Target volume per atom for NiPd3Pt4Si8 (Pm): search over biaxial strain in the (001) plane

The biaxial strain in the (001) plane is sought at which NiPd3Pt4Si8 (Pm) has a volume per atom of 14.719 Å³, to within 0.020 Å³. The volume per atom is calculated with PBEsol using VASP 6.6.1. Calculations are available only at the following settings: 0, +1, +2 and +3 %.

Starting at 0 %, the calculation returns 14.396 Å³. It is known that stretching a crystal usually gives it more volume. As the value was too low, the search moved to +2 %, and the result was 14.716 Å³. This meets the target within the tolerance. In total, two runs were needed.